The question is which share of Sc replaced by In gives Sc5AlN6 (P2/m) a longitudinal speed of sound of 9.892 km/s, within 0.200 km/s. Runs at several settings with PET-OMat-S+D3(BJ) in UPET answer it. For reference, the available settings are 0, 40, 60 and 80 %, and no others.

At 80 %, the first calculation yields 6.581 km/s.
Since the first run already used the outermost setting and fell short, only one side of the range is left to try. With 40 %, the value comes out at 7.967 km/s.
Continuing in the same direction, the next run is at 0 %, with a result of 9.870 km/s.
With this, the target of 9.892 km/s is reached within the tolerance, and no further runs are needed.